**Volume per atom across crystals of space group C2/m: locating a target value**

Which of 13 crystals of space group C2/m reaches a volume per atom of 21.045 Å³, to within 0.400 Å³? Candidates are calculated in turn with PBEsol in VASP. For all candidates, the mean atomic mass is available beforehand:

```json
[
  {"candidate": "ScAlInN3", "mean atomic mass (u)": 38.13},
  {"candidate": "Ru3OsSb8", "mean atomic mass (u)": 122.29},
  {"candidate": "ZrHfSi4", "mean atomic mass (u)": 63.68},
  {"candidate": "Bi4N3F3", "mean atomic mass (u)": 93.49},
  {"candidate": "Ti6CN5", "mean atomic mass (u)": 30.77},
  {"candidate": "Al5Ag", "mean atomic mass (u)": 40.46},
  {"candidate": "ZrTaSi4", "mean atomic mass (u)": 64.09},
  {"candidate": "MnCoGe2", "mean atomic mass (u)": 64.78},
  {"candidate": "Ni4WMo", "mean atomic mass (u)": 85.76},
  {"candidate": "W6Mo", "mean atomic mass (u)": 171.28},
  {"candidate": "TiTa2C3", "mean atomic mass (u)": 74.30},
  {"candidate": "K4AgAuSb2", "mean atomic mass (u)": 88.09},
  {"candidate": "MnH4Cl2O2", "mean atomic mass (u)": 17.99}
]
```

Earlier results show a trend among crystals of space group C2/m: the mean atomic mass and the volume per atom mostly rise together, so a higher mean atomic mass points to a larger volume per atom. The candidates are chosen accordingly. ScAlInN3 comes first and gives 10.725 Å³. With the result below the target, the search moves to a higher mean atomic mass and takes Bi4N3F3 (93.49 u), which gives 16.806 Å³. A linear estimate from the last two results places the target near a mean atomic mass of 132.08 u. The closest remaining candidate is Ru3OsSb8 (122.29 u), which yields 21.073 Å³. This crystal is the one sought, which ends the search after three runs.